The study searches 13 crystals that contain oxygen for one with a minimum direct gap of 1.602 eV, within 0.200 eV. We compute the minimum direct gap for one candidate after another, using TASK in VASP 6.6.1. The structures come from a prior relaxation with PBEsol.

For every candidate, we know the mean atomic mass in advance, as the table shows.

```json
[
  {"candidate": "BeO (rock salt)", "mean atomic mass (u)": 12.5},
  {"candidate": "Mg2CdO3 (I4/mmm)", "mean atomic mass (u)": 34.8},
  {"candidate": "BaNiO3 (P6_3mc)", "mean atomic mass (u)": 48.8},
  {"candidate": "ZnCd5O6 (P31m)", "mean atomic mass (u)": 60.3},
  {"candidate": "ZnO (wurtzite)", "mean atomic mass (u)": 40.7},
  {"candidate": "SrTiO3 (R3c)", "mean atomic mass (u)": 36.7},
  {"candidate": "SrHfO3 (R-3c)", "mean atomic mass (u)": 62.8},
  {"candidate": "Mg2ZnO3 (I4/mmm)", "mean atomic mass (u)": 27.0},
  {"candidate": "TaVO5 (P-1)", "mean atomic mass (u)": 44.6},
  {"candidate": "PbO (rock salt)", "mean atomic mass (u)": 111.6},
  {"candidate": "KTlO (C2/m)", "mean atomic mass (u)": 86.5},
  {"candidate": "SrZrO3 (R3c)", "mean atomic mass (u)": 45.4},
  {"candidate": "CdO (wurtzite)", "mean atomic mass (u)": 64.2}
]
```

The search draws on earlier results for crystals that contain oxygen, in which the minimum direct gap is mostly smaller where the mean atomic mass is higher.

Mg2ZnO3 comes first and gives 5.283 eV. Too high. The next candidate, ZnCd5O6, has a higher mean atomic mass (60.3 u) and yields 1.017 eV. A linear estimate from the last two results suggests a mean atomic mass of about 55.7 u. Among those left, BaNiO3 is closest with 48.8 u. Its result is 1.642 eV. This crystal is the one the search looks for, so it ends here.